Among 14 crystals that contain manganese, which one has a longitudinal speed of sound of 6.89 km/s, to within 0.09 km/s? Candidates are calculated one after the other with r2SCAN in the unnamed code. The known values of mean atomic mass for the candidates are given below.

| candidate | mean atomic mass (u) |
|---|---|
| TiMnCo4Sn2 (P4/nmm) | 72.0 |
| RbMnF3 (cubic perovskite) | 39.5 |
| MnAl2Si (P6_3/mmc) | 34.2 |
| SrMnSeO6 (P312) | 35.3 |
| MnNiF6 (R-3) | 28.5 |
| MnCoRhGe (F-43m) | 72.4 |
| SrMnTeO6 (P312) | 40.7 |
| MnCo2Sb (Heusler) | 73.6 |
| MnAlNiRh (Pmmm) | 60.9 |
| MnRu5Sn6 (C2/m) | 106.0 |
| Mn2ZnO6 (P-31m) | 30.1 |
| Mn2FeC6N6 (P-31m) | 21.5 |
| MgMnF6 (Fm-3m) | 24.2 |
| MnAu (CsCl type) | 126.0 |

For crystals that contain manganese, previous results indicate that the longitudinal speed of sound is mostly lower where the mean atomic mass is higher. The next candidate is chosen on this basis.

Starting with MnRu5Sn6, the result obtained is 5.04 km/s. As the result is too low, a candidate with a lower mean atomic mass is taken next. For MnAlNiRh (60.9 u), the calculation gives 6.13 km/s. A straight line through the last two results places the target at a mean atomic mass of about 29.5 u. Of the remaining candidates, Mn2ZnO6 comes closest, at 30.1 u, and gives 6.87 km/s. This crystal meets the criterion, and no further candidates need to be examined.